### Locating the strain along [001] under uniaxial stress at which C (diamond) reaches a set density

The question for C (diamond) is which strain along [001] under uniaxial stress gives a density of 3.56 g/cm³ within 0.01 g/cm³. Runs with PBEsol in ABINIT 10.8.3 settle it. Runs are possible only at -3, -2, -1 and 0 %, so the answer is limited to these settings.

A first run at 0 % yields 3.54 g/cm³. So far the result is too low. It is known that stretching a crystal usually lowers its density. This points to −1 % as the next setting, which yields 3.57 g/cm³. This is within the tolerance, so the search stops here. Between the calculated points, 3.56 g/cm³ itself would fall at roughly −0.67 %.